### Biaxial strain in the (0001) plane and the density of LiCuS (P6_3/mmc)

We seek the biaxial strain in the (0001) plane at which LiCuS (P6_3/mmc) has a density of 3.76 g/cm³, within 0.01 g/cm³. The answer comes from r2SCAN calculations in the unnamed plane-wave code. The available settings are 0, +1, +2 and +3 %. No others can be used.

A first run at 0 % gives 3.84 g/cm³. The current result is too high. Because stretching a crystal usually lowers its density, the search turned to +2 %, which gave 3.76 g/cm³. The value falls within the tolerance. The search took two runs in all.